The question is which share of Li replaced by Na gives LiF (rock salt) a band gap of 9.2 eV, within a tolerance of 0.1 eV. Each step is a calculation with PBE+D4, carried out in CP2K. The crystal structures used here had previously been brought to equilibrium with PBEsol. Runs are available at 0, 25, 75 and 100 % and at no other settings.

The search begins at 25 %, where the result is 7.9 eV.

Since the value is too low and the direction is not yet known, a second run is made at 0 %. It yields 9.2 eV.

This result is close enough to the target of 9.2 eV, and the search stops.